# Choice of biaxial strain in the (110) plane for a required in-plane stress in AgCl (rock salt)

This memo tracks a search on AgCl (rock salt). The biaxial strain in the (110) plane is varied until the in-plane stress is 0.6 GPa within 0.1 GPa. All runs use PBE+D3(BJ) in CP2K. Runs are possible at -3, -1.5, +1.5 and +3 % only.

We begin at +3 % and get 1.1 GPa.

Current result: too high. From physics, more stretching needs more tensile stress. So the search moves to −1.5 %. Result: −0.6 GPa.

By a straight line through the last two results, the target lies at about +1.7 %. Closest setting: +1.5 %. It gives 0.6 GPa.

That meets the target of 0.6 GPa within the tolerance. No further runs are needed.